We looked for the biaxial strain in the (110) plane that brings the strain normal to the plane of Al2Os (I4/mmm) to 0.367 % (tolerance 0.050 %), calculating with PBEsol in Quantum ESPRESSO 7.5. Only -1, -0.5, +0.5 and +1 % can be used as settings for the runs.

The first run, at -1 %, gives 0.489 %.

At this stage the value is too high. Given that a crystal that is stretched in a plane usually gets thinner across it, the next setting is -0.5 %, at 0.244 %.

No setting meets the tolerance. The target of 0.367 % lies between the results for the neighbouring settings -1 % and -0.5 %, but neither is close enough. The closer is -1 %, at 0.489 %. A straight line between the two results reaches the target at about -0.75 %.